The aim is to find the thickness of a film with (110) faces that brings the mean nearest-neighbour distance of AlP (zinc blende) to 2.3504 Å within 0.0008 Å, using SevenNet-l3i5 calculations performed in SevenNet. The available runs are restricted to the settings 3.9, 5.8, 7.8 and 9.7 Å.

The search starts at 5.8 Å, where the result is 2.3489 Å. This is below the target, and a single run does not show in which direction to move. A second run is therefore made at 3.9 Å. It gives 2.3284 Å. The direction of the last step was wrong. A run at 9.7 Å, on the other side, gives 2.3541 Å. The results at 5.8 Å and 9.7 Å enclose the target. A run at the intermediate setting 7.8 Å gives 2.3508 Å. This meets the target within the tolerance, and the search is concluded.